# Tuning VNi2 (Immm) to a wanted volume per atom by varying the biaxial strain in the (010) plane

At what biaxial strain in the (010) plane does VNi2 (Immm) reach a volume per atom of 11.04 Å³, to within 0.01 Å³? Calculations with PET-OMAD-S in UPET can settle this. You can't pick an arbitrary value here. Runs are possible only at -1.5, -0.75, 0, +0.75 and +1.5 %.

The run at +1.5 % is the starting point, and it yields 11.11 Å³.

At this point the result is too high. The physics helps here: stretching a crystal usually gives it more volume. So +0.75 % is the sensible next step, and it returns 11.05 Å³. That meets the target within the tolerance, and the search ends here.